# Matching a target effective hole mass within single layers

Which of 10 single layers reaches an effective hole mass of 0.38 mₑ? A deviation of up to 0.03 mₑ is accepted. The candidates are calculated one after the other, using LDA in VASP 6.6.1. For each candidate, the minimum direct gap was calculated earlier. The table below collects these values.

```
candidate	minimum direct gap (eV)
TiPbBr6	1.405
Sc2GeTe4	1.044
SnBi2Te4	0.864
ZnCd3Cl8	4.033
ZnCd3Br8	3.321
BN	4.603
Sb2IBrO2	1.930
CuI	2.081
ZnCd3I8	2.193
PbS	1.467
```

Guide for the search: earlier results for single layers. In these, the effective hole mass is mostly larger where the minimum direct gap is larger.

The search starts with ZnCd3I8. The calculated effective hole mass is 0.50 mₑ. Too high. The next pick is PbS, whose minimum direct gap is smaller, at 1.467 eV. It gives 0.16 mₑ. A straight line through the last two results puts the target at a minimum direct gap of about 1.937 eV. Among those left, Sb2IBrO2 comes nearest, at 1.930 eV. It gives 0.39 mₑ. Its value meets the target of 0.38 mₑ within the tolerance. The search stops with this crystal.